**Screening crystals of three elements by formation energy**

Search over 9 crystals of three elements for a formation energy of -0.5716 eV/atom, within 0.0100 eV/atom. One PBE calculation per candidate, run in CP2K. From earlier calculations, the mean nearest-neighbour distance of each candidate is known:

```
candidate         structure  mean nearest-neighbour distance (Å)
NbWSi4               P2_1/m                                2.648
Pt6SiGe2              P-62m                                2.505
TaNbC2                 Pmma                                2.238
Al3In4As7                C2                                2.551
Li2SnPb             Heusler                                3.073
ZnAl6Pd                Pmmm                                2.745
Al4SbP3                Amm2                                2.425
ZrGeO3     cubic perovskite                                2.242
SiGe7Sn2                R3m                                2.512
```

The choice of candidates follows a trend seen earlier for crystals of three elements. Those with a larger mean nearest-neighbour distance mostly have a higher formation energy. The first candidate is SiGe7Sn2. Its formation energy comes out as 0.0655 eV/atom. To bring the value down, TaNbC2 is chosen for its smaller mean nearest-neighbour distance (2.238 Å). Result: -0.5658 eV/atom. This crystal matches the target within the tolerance, which ends the search after two runs.